### Looking for the right density among crystals that contain magnesium

The search is for one of 14 crystals that contain magnesium with a density of 5.9 g/cm³, give or take 0.1 g/cm³. Each candidate is calculated in turn with r2SCAN in the unnamed code. What we already know is the mean atomic mass of each crystal:

```
candidate       structure  mean atomic mass (u)
MgZnSn       half-Heusler                    69
Li2MgBi            P4/mmm                    62
MgZn2CdS4            P3m1                    49
MgZn3Se2S2           P3m1                    55
MgZn3Se4               Pm                    67
Na4MgTe2Cl2        I4/mmm                    49
Y3Mg3Ag2Hg           Amm2                    84
Mg3Zn2S5           I4/mmm                    36
MgHgS2              I-42d                    72
MgHgO2               P3m1                    64
Mg2AlCuSe4          I-42m                    57
Mg5ZnSe6           P4/mmm                    55
MgBeSi2As4            I-4                    49
MgBe3Te2S2            R3m                    46
```

Earlier results for crystals that contain magnesium offer a useful guide: those with a higher mean atomic mass mostly have a higher density as well.

1. First up is Mg3Zn2S5, and its density is 3.5 g/cm³.
2. That is too low, so the next pick has a higher mean atomic mass: Li2MgBi, at 62 u. It gives 4.9 g/cm³.
3. The linear estimate from the last two results is a mean atomic mass of about 81 u. That makes Y3Mg3Ag2Hg, with 84 u, the nearest remaining match, and it gives 5.9 g/cm³.

This is the crystal we were looking for.